# Selection of a crystal with a chosen mean nearest-neighbour distance from crystals of three elements

Which of 14 crystals of three elements has a mean nearest-neighbour distance of 2.0913 Å, within 0.0300 Å? The mean nearest-neighbour distance is calculated with LDA in CP2K, one candidate at a time.

The mean atomic mass of each candidate is already known and is listed below.

| candidate | mean atomic mass (u) |
|---|---|
| ZrCdAg2 (Heusler) | 105 |
| MgZnO2 (P4/mmm) | 30 |
| Ga4AsP3 (I-42m) | 56 |
| SiSn2C (R3m) | 69 |
| Sn3SeS2 (P2/m) | 83 |
| In4Sb3P (Pmm2) | 107 |
| AlGa4Sb5 (R3m) | 91 |
| Ca2AsI (R-3m) | 70 |
| GaIn2P3 (Imm2) | 65 |
| Ge4Se3S (P4/mmm) | 70 |
| CaClF (P4/nmm) | 32 |
| MgSn2O3 (P4/nmm) | 52 |
| Al4GaP5 (R3m) | 33 |
| Al4SbAs3 (Amm2) | 57 |

The choice is guided by earlier results for crystals of three elements. In these, a higher mean atomic mass mostly accompanies a larger mean nearest-neighbour distance.

SiSn2C is calculated first and gives a mean nearest-neighbour distance of 2.1215 Å.

A value above the target calls for a lower mean atomic mass. The choice is GaIn2P3, whose mean atomic mass is 65 u, and its result is 2.4048 Å.

The value for GaIn2P3 went against the rule of thumb, away from the target. This shows that the mean atomic mass does not account for everything. The search carries on. To bring the value down, a candidate with a lower mean atomic mass is taken: Al4GaP5, at 33 u. The result is 2.3474 Å.

The result exceeds the target. The next candidate should have a lower mean atomic mass, and MgZnO2, at 30 u, is chosen. It yields 2.1102 Å.

This crystal is the one sought, and the search ends.